# Which of the crystals with the fcc structure has the desired bulk modulus?

Here, 10 crystals with the fcc structure are candidates for a bulk modulus of 121 GPa, with a tolerance of 10 GPa. Their bulk moduli are calculated singly with PBEsol, run in GPAW 26.7.0, until one fits. Previous calculations have established the mean nearest-neighbour distance of all the candidates, which are summarised in the table below.

```
candidate  mean nearest-neighbour distance (Å)
Ru                                      2.6639
Sn                                      3.3434
Sr                                      4.1895
Ag                                      2.8659
In                                      3.3020
Rh                                      2.6805
Pt                                      2.7715
Ca                                      3.8603
Au                                      2.8992
Zr                                      3.1526
```

Previous results for crystals with the fcc structure reveal that the mean nearest-neighbour distance and the bulk modulus tend to move in opposite directions, those with a larger mean nearest-neighbour distance mostly having a lower bulk modulus. This helps to narrow the search.

For Zr, the first crystal examined, the result is 96 GPa.

With the value below the target, Ag is chosen for its smaller mean nearest-neighbour distance of 2.8659 Å. Its result is 120 GPa.

The result identifies this crystal as the one sought, which concludes the search.